Screening films that contain indium for a target electron affinity

The question is which of 10 films that contain indium reaches an electron affinity of 4.05 eV within 0.02 eV. Calculations with PBEsol in GPAW 26.7.0 address one candidate at a time.

The table below lists the band gap of every candidate, taken from earlier calculations.

| candidate | crystal structure | film | band gap (eV) |
|---|---|---|---|
| Al2Ga3InSb6(10-10) | P31m | 19.7 Å | 0.60 |
| AlIn5As6(010) | Cm | 12.7 Å | 0.74 |
| GaInSbAs(11-20) | R3m | 10.8 Å | 0.56 |
| KMg3In2Bi3(100) | – | 7 Å, In at the surface | 0.17 |
| ScInO3(001) | C2/m | 6.6 Å | 2.68 |
| AlInSbAs(11-20) | P3m1 | 10.8 Å | 0.90 |
| InAlN2(010) | Pmc2_1 | 5.8 Å | 1.24 |
| In4AsP3(010) | Cm | 4.2 Å | 1.87 |
| In3Sb2As(100) | I-4m2 | 4.5 Å | 0.86 |
| InAgSeS(11-20) | R3m | 7.7 Å | 1.08 |

Guide for the choice: in earlier results on films that contain indium, those with a larger band gap mostly had a smaller electron affinity.

The first candidate is InAgSeS(11-20), with an electron affinity of 4.44 eV. A candidate with a larger band gap should bring the value down. The next one is ScInO3(001), whose band gap is 2.68 eV, and it gives 3.87 eV. From a straight line through the last two points, the target corresponds to a band gap of about 2.17 eV. In4AsP3(010), at 1.87 eV, comes nearest among those left and yields 3.65 eV. For In4AsP3(010) the result moved the wrong way. This shows that band gap alone does not determine the outcome. The search continues. To bring the value up, the next candidate is InAlN2(010), whose band gap is smaller at 1.24 eV. The result is 4.06 eV. With a target of 4.05 eV, this crystal meets the criterion, and no further crystals are needed.